Goal: find the pressure that brings the volume per atom of KCdF3 (cubic perovskite) to 15.74 Å³ within 0.10 Å³, using r2SCAN calculations in VASP 6.6.1. I can run the calculation at 0, 3, 6 and 12 GPa and at no other setting.

Starting point: 0 GPa, with a result of 17.02 Å³. The value so far is too high. Since pressure lowers the volume per atom, I moved to 3 GPa, which gave 16.34 Å³. A linear estimate from the last two points puts the target near 5.6 GPa. I ran the closest setting, 6 GPa, and got 15.79 Å³. That meets the target within tolerance. I ended the search after three runs.